For Ru (hcp), the aim is a lattice parameter b of 4.745 Å, within 0.006 Å, and the quantity to be varied is the share of Ru replaced by Pt. The calculations were carried out at the SevenNet-0 level in SevenNet. Calculations are, however, available only at 0, 25, 75 and 100 %, so the answer must be drawn from these settings alone.

The first run, at 75 %, gives 4.814 Å.

To learn how the value responds, a second calculation is carried out at 100 %, the first having come out too high. It yields 4.884 Å.

The change moved the value away from the target, and 25 %, on the opposite side, is tried next. This yields 4.762 Å.

The last step went in the right direction but not far enough, so the next run is at 0 %, further on. It gives 4.746 Å.

As this is within the tolerance of the target, the search is complete, having required four runs in all.